## Screening crystals that contain boron for a set minimum direct gap

Candidate by candidate, PBEsol calculations in ABINIT 10.8.3 test 11 crystals that contain boron for a minimum direct gap within 0.10 eV of 4.04 eV.

The table below shows the mean nearest-neighbour distance of every candidate, taken from earlier calculations.

```
candidate         mean nearest-neighbour distance (Å)
GaBP2 (R3m)                                      2.07
CsMo2BO8 (P-3m1)                                 1.82
GaInBP3 (P3m1)                                   2.20
LiBC (P6_3/mmc)                                  1.84
ScBO3 (R-3c)                                     1.53
MgSnB2O6 (R-3)                                   1.52
SrSnB2O6 (R-3)                                   1.56
CaSnB2O6 (R-3)                                   1.55
Al2BP3 (Imm2)                                    2.12
BaSnB2O6 (R-3)                                   1.58
BPO4 (I-4)                                       1.48
```

Earlier data on crystals that contain boron suggest that the mean nearest-neighbour distance and the minimum direct gap move apart: a larger mean nearest-neighbour distance mostly comes with a smaller minimum direct gap. The choice of candidates follows this.

GaInBP3 goes first, with a minimum direct gap of 0.20 eV. To raise the value, we try CsMo2BO8, with a mean nearest-neighbour distance of 1.82 Å, which is smaller. It returns 3.48 eV. The result falls short. The next candidate, BaSnB2O6, has a smaller mean nearest-neighbour distance of 1.58 Å and yields 4.06 eV. That matches the target of 4.04 eV, and the search ends after three runs.